# Finding the biaxial strain in the (001) plane that gives Y6ScAlN8 (C2/m) a chosen density

The biaxial strain in the (001) plane is varied until the density of Y6ScAlN8 (C2/m), calculated with PBEsol in VASP, lies within 0.01 g/cm³ of 5.57 g/cm³. Calculations are available only at -1, -0.5, 0, +0.5 and +1 %.

At 0 %, the first run gives 5.64 g/cm³. +0.5 % comes next and gives 5.60 g/cm³. It was chosen because the value so far is too high and stretching a crystal usually lowers its density.

Through the last two results, a straight line meets the target at about +0.87 %, so the next run is at +1 %. It gives 5.57 g/cm³. That lies close enough to the target of 5.57 g/cm³, and the search stops here.